# Density of LaZn (CsCl type) as a function of share of Zn replaced by Mg

At which share of Zn replaced by Mg does LaZn (CsCl type) reach a density of 6.5 g/cm³, to within 0.1 g/cm³? This is settled by PET-MAD-S 1.6 calculations run in UPET. Available settings for the runs: 0, 25, 50, 75 and 100 %, and no others.

First run at 75 %: 4.7 g/cm³. The value lies below the target. Since one run cannot tell which direction helps, a second is made at 100 %, with 4.3 g/cm³. The last step moved away from the target, so the search turns to 25 % on the opposite side, with 5.9 g/cm³. That step went the right way but not far enough, so the next run goes further, to 0 %. It gives 6.5 g/cm³. Close enough to 6.5 g/cm³. Done after four runs.